# Locating the share of Ge replaced by Ti at which GeO2 (Pbcn) reaches a target lattice parameter a

Target: a lattice parameter a of 4.390 Å for GeO2 (Pbcn), within 0.010 Å. Variable: share of Ge replaced by Ti. Method: PET-MAD-S 1.6 in UPET 0.3.1. Runs are available only at 0, 25, 50, 75 and 100 %.

Starting at 75 %, the calculation gives 4.508 Å.

The value is too high, and one run does not show the direction. A second run at 25 % gives 4.387 Å. The target is 4.390 Å, and this result is within tolerance. The search ends after two runs.